The aim is to find the biaxial strain in the (0001) plane for which BaSrO2 (R-3m) has a maximum zone-centre phonon frequency without LO shift of 400 cm⁻¹, with a tolerance of 2 cm⁻¹. Each run is a calculation with PBE in VASP. Keep in mind that runs exist for -4.5, -3, -1.5 and 0 % only.

We start at 0 %, which gives 389 cm⁻¹. The first run was made at an extreme setting, and the result was below the target. Only one side of the range is left to try. With -1.5 % the value is 401 cm⁻¹. At -1.5 % we get 401 cm⁻¹, which is close enough to 400 cm⁻¹. The search is finished after two runs.